## Reaching a chosen minimum direct gap in GeSb2Te2Se2 (single layer) by adjusting biaxial strain in its plane

The question here concerns GeSb2Te2Se2 (single layer): what biaxial strain in its plane brings its minimum direct gap to 0.49 eV, give or take 0.01 eV? Calculations with r2SCAN, carried out in VASP, provide the answer. Before these calculations, the crystal structures had been relaxed with a different method, namely PBEsol. In answering it, we can draw only on calculations at 0, +1.2, +2.4 and +3.6 %, the settings at which runs are possible.

The search opens with a run at 0 %, and the result is 0.73 eV. An extreme setting was used for the first run, and the value it produced is too high. This leaves settings on one side only, and the natural next step is +1.2 %. That run gives 0.65 eV.

Drawing a straight line through the two latest results, we expect the target near +3.6 %. We therefore run at +3.6 %, the closest setting available, and obtain 0.49 eV. With this result inside the tolerance, the search stops, having taken three runs in total.